Task: among 9 crystals of space group Pmm2 that contain oxygen, locate one whose minimum direct gap lies within 0.05 eV of 1.36 eV. Each candidate gets its own PBE calculation in VASP 6.6.1. For each candidate, the formation energy is already known from earlier calculations. The table collects these values.

| candidate | formation energy (eV/atom) |
|---|---|
| W3SeO12 | -1.605 |
| Zr2SO3 | -2.825 |
| SrZrTiPbO6 | -2.815 |
| BaTiSO2 | -2.502 |
| Na2TaNbO6 | -2.592 |
| BaTi2PbO6 | -2.716 |
| SrCaSn2O6 | -2.135 |
| Li2TiWO6 | -2.387 |
| ScTaSn2O6 | -2.316 |

Within crystals of space group Pmm2 that contain oxygen, earlier results show that a higher formation energy mostly means a smaller minimum direct gap. The search relies on this rule for these crystals only.

Starting candidate Na2TaNbO6. Result: 2.16 eV.

That is too high, so we move to a crystal with a higher formation energy: SrCaSn2O6, at -2.135 eV/atom. It gives 1.85 eV.

Since the value is too high, we try W3SeO12, which has a higher formation energy (-1.605 eV/atom). Result: 0.90 eV.

The search ends with no match after three runs. Judging by the results and the guiding rule, the wanted formation energy lies between -2.135 eV/atom and -1.605 eV/atom, but the untried candidates offer nothing there. The best result remains 0.90 eV for W3SeO12.